Which of the crystals with the rock-salt structure has the wanted longitudinal speed of sound

Problem: find a crystal among 10 crystals with the rock-salt structure with a longitudinal speed of sound of 3.805 km/s, within 0.100 km/s. Method: calculate the longitudinal speed of sound with PET-OMat-S in UPET, candidate by candidate.

The following table gives the known mean atomic mass for each candidate.

```
candidate  mean atomic mass (u)
NaBr                         51
CuO                          40
NiO                          37
AlP                          29
CsF                          76
InS                          73
KF                           29
NbP                          62
ScSb                         83
RbF                          52
```

Among crystals with the rock-salt structure, a higher mean atomic mass mostly goes with a lower longitudinal speed of sound, according to earlier results. We use this to choose the next candidate. The search starts with NiO, which gives 6.720 km/s. Since the value is too high, we choose InS, whose mean atomic mass is higher, at 73 u. Its result is 3.804 km/s. With 3.804 km/s, InS meets the target. In all, two runs were needed.